The task is to find, among 12 crystals of space group P4/nmm, a crystal with a maximum zone-centre phonon frequency without LO shift of 126.3 cm⁻¹, within 20.0 cm⁻¹. Each candidate is calculated in turn with PBEsol in the unnamed plane-wave code.

From earlier calculations we already know the volume per atom of each candidate:

| candidate | volume per atom (Å³) |
|---|---|
| Gd2BiN | 23.29 |
| YInPt2Sb | 22.00 |
| ThSb2 | 28.55 |
| ZrVN | 12.49 |
| HfTiC2 | 11.14 |
| CaLiBi | 25.78 |
| VSiGe | 13.40 |
| AgPt | 15.70 |
| Cu2Ag3 | 14.53 |
| YScSb | 24.74 |
| KAgTe | 29.26 |
| TaVSi | 15.21 |

Earlier results give us a hint for crystals of space group P4/nmm. Those whose volume per atom is larger mostly have a maximum zone-centre phonon frequency without LO shift that is lower, so we pick candidates with that in mind.

1. We start with AgPt, whose maximum zone-centre phonon frequency without LO shift comes out as 189.4 cm⁻¹.
2. Since the result is above the target, we pick a crystal with a larger volume per atom, namely YInPt2Sb (22.00 Å³). It gives 210.0 cm⁻¹.
3. The rule of thumb does not hold for YInPt2Sb, whose result moved away from the target. Other factors besides the volume per atom matter, so we carry on. We need to come down, so we try a larger volume per atom: YScSb at 24.74 Å³, which gives 256.0 cm⁻¹.
4. Against expectation, YScSb ends up further from the target. The volume per atom is only part of the picture, and the search continues. We need to come down, so we try a larger volume per atom: ThSb2 at 28.55 Å³, which gives 145.1 cm⁻¹.

With this result within the tolerance, we have found our crystal after four runs in total.